**Target maximum zone-centre phonon frequency without LO shift among crystals of space group Pmm2**

Target: a maximum zone-centre phonon frequency without LO shift of 359.1 cm⁻¹ within 20.0 cm⁻¹, among 12 crystals of space group Pmm2. Each candidate is calculated in turn with PBEsol in VASP. Earlier calculations give the following values of volume per atom for the candidates:

```
candidate    volume per atom (Å³)
GaBiAsP                      27.1
Cd3HgTe3S                    31.8
Mg3CdTe3Se                   31.8
GaInSbAs                     28.4
PtRuW2                       14.8
K2TaNbO6                     12.7
YGaSbP                       28.8
Ag2AuPd                      16.1
Al2GaBAs4                    20.4
Zn2Cd4Te5Se                  31.0
TiVN2                         8.9
SrTi2PbO6                    12.1
```

In earlier results for crystals of space group Pmm2, the maximum zone-centre phonon frequency without LO shift is mostly lower where the volume per atom is larger. Candidates are chosen accordingly.

The search starts with GaInSbAs, whose maximum zone-centre phonon frequency without LO shift comes out as 222.7 cm⁻¹.

Too low. Next is Al2GaBAs4, whose volume per atom is smaller at 20.4 Å³, giving 571.9 cm⁻¹.

The last two results, joined by a straight line, reach the target at a volume per atom of about 25.3 Å³. Of the remaining crystals, GaBiAsP with 27.1 Å³ is closest. It gives 312.4 cm⁻¹.

Search ended without a match after three runs. From the results and the search rule, the wanted crystal should have a volume per atom between 20.4 Å³ and 27.1 Å³, but no untried candidate falls in that range. Closest result: GaBiAsP, at 312.4 cm⁻¹.